For GaInP2 (P-4m2), we searched for the biaxial strain in the (001) plane at which the minimum direct gap equals 0.68 eV to within 0.01 eV, using rev-vdW-DF2 as implemented in VASP. The setting can take only the values -1.5, 0, +1.5 and +3 %, and no other values were available for the calculations.

At 0 %, the first calculation yields 0.74 eV. Because the value is too high and one run gives no direction, we made a second run at +1.5 %. This yields 0.68 eV. This is within the tolerance of the target, and the search ends here.